I search 12 crystals of four elements for a mean nearest-neighbour distance of 1.617 Å, within 0.040 Å. Each candidate gets its own PBEsol calculation in GPAW. The table below lists the mean atomic mass of each candidate, which is already known.

| candidate | structure | mean atomic mass (u) |
|---|---|---|
| Cs2TeI3Cl3 | R3m | 97.8 |
| Mg2Hg4Te3Se3 | P3m1 | 122.6 |
| K2MgC2O6 | R-3m | 20.2 |
| Hf2Si2Ge3C | Amm2 | 80.4 |
| Al2InSbAs2 | I-4m2 | 73.4 |
| Ni6Pd2SiGe7 | Pm | 68.8 |
| Ti2NiPtSi2 | P2_1/m | 67.6 |
| AlInSbP | P3m1 | 73.6 |
| CaGeH2O4 | I-42d | 22.3 |
| Sc2TaNbO8 | Cm | 41.0 |
| LiZr2BiSe6 | Pmm2 | 87.2 |
| Zn2InAgTe4 | I-42m | 108.0 |

The choice follows a trend from earlier results for crystals of four elements: a higher mean atomic mass mostly comes with a larger mean nearest-neighbour distance.

1. First comes Al2InSbAs2. Its mean nearest-neighbour distance is 2.541 Å.
2. The value is too high. Next is K2MgC2O6, with a lower mean atomic mass of 20.2 u, and it gives 1.626 Å.

It falls within the tolerance, so this crystal is the one, found after two runs.